### Which of the crystals of space group I4/mmm has the wanted density

The target is a density of 7.295 g/cm³, within 0.200 g/cm³. The candidates are 13 crystals of space group I4/mmm. They are calculated one after the other with r2SCAN in GPAW. The mean atomic mass is known for every candidate. It is given below:

| candidate | mean atomic mass (u) |
|---|---|
| As2SeO2 | 52 |
| LaC2 | 54 |
| Cr2In | 73 |
| V7Cu | 53 |
| Pt2Si | 139 |
| SnPb2S3 | 105 |
| TaGe2 | 109 |
| SrPd2Sb2 | 109 |
| MgPb2TeSe2 | 121 |
| GaSe | 74 |
| ScCu2 | 57 |
| AgTeSe2 | 98 |
| MgC2 | 16 |

Earlier results for crystals of space group I4/mmm show that a higher mean atomic mass mostly goes with a higher density. This guides the choice among these candidates.

The search begins with As2SeO2. The result is 6.073 g/cm³.

The value falls short. A higher mean atomic mass should help, so Cr2In (73 u) is next. It gives 8.434 g/cm³.

By a linear estimate, the target corresponds to a mean atomic mass of about 63 u. Among those left, ScCu2 (57 u) is closest. The calculation gives 6.379 g/cm³.

The search ends without a match. The results so far and the search rule place the wanted mean atomic mass between 57 u and 73 u. None of the untried candidates falls in that range. The closest result was 6.379 g/cm³, for ScCu2.